Out of 15 crystals that contain magnesium, the goal is one with a band gap of 2.676 eV, within 0.200 eV. Candidates are calculated one after another with HSE06 in VASP 6.6.1. The crystal structures were relaxed beforehand with r2SCAN, not with the method used for these values. For each candidate the mean atomic mass is already available:

```
candidate     structure  mean atomic mass (u)
Mg3HgTe2S2         P3m1                  74.1
Mg3ZnSi2O8         R-3m                  23.0
MgZn2CdSi2O8       C2/m                  32.3
MgO           NiAs type                  20.2
Mg5ZnCdSe7         Imm2                  60.9
MgHfO3              R-3                  50.2
MgZn2Se3          P-3m1                  65.3
Ca2MgSe3          P-3m1                  56.9
SrMgTe2            R-3m                  91.8
Mg2Zn4Se3S3        P3m1                  53.6
MgHgGe2As4          I-4                  83.7
Mg3As2         P4_2/nmc                  44.6
Mg2SeS            I-42d                  39.9
Ba2MgWSe6         Fm-3m                  95.7
MgSe          rock salt                  51.6
```

Among crystals that contain magnesium, a higher mean atomic mass has mostly gone together with a smaller band gap in earlier results, and we can use that to pick candidates.

The first candidate is Mg2SeS, and its band gap comes out at 3.965 eV.

To bring the value down, the next candidate needs a higher mean atomic mass. That is Mg2Zn4Se3S3, with 53.6 u, which gives 2.828 eV.

So this crystal is the one, found after two runs.